Using optB88-vdW in SIESTA 5.4.2, I calculate the mean nearest-neighbour distance of one candidate at a time until one of 11 crystals that contain arsenic reaches 2.5905 Å, within 0.0100 Å. The table below gives the mean atomic mass of each candidate, which is known in advance.

```
candidate      structure  mean atomic mass (u)
In2AsP              P3m1                 83.88
AlIn5As4N2          Pmm2                 77.40
Cu4As2S           P4/mmm                 62.30
In4SbAs3           P-43m                100.73
AgHgAsS3              Cc                 79.93
NbRuAs      half-Heusler                 89.63
Ga3InAsP3             Cm                 61.48
Na2AuAs             Cmcm                 79.47
Cu4SbAs             P4mm                 75.14
Al5As3P2             R3m                 42.16
In4As3P             Amm2                 89.38
```

Among crystals that contain arsenic, a higher mean atomic mass mostly goes with a larger mean nearest-neighbour distance, as earlier results show. This tells me which candidate to try.

My first calculation is for Cu4SbAs, and it gives 2.5631 Å. The value falls short of the target, so I move to AlIn5As4N2, whose mean atomic mass of 77.40 u is higher. The calculation gives 2.3368 Å. The rule of thumb fails for AlIn5As4N2: its result lies further from the target. So the mean atomic mass is only part of the picture, and I keep searching. Since the value is too low, I choose a crystal with a higher mean atomic mass, namely In4SbAs3 at 100.73 u. Its result is 2.7256 Å. A straight line through the last two results puts the target at a mean atomic mass of about 92.62 u. Of the crystals left, NbRuAs comes nearest, with 89.63 u, and it gives 2.5945 Å. This candidate is the one I wanted, found after four runs.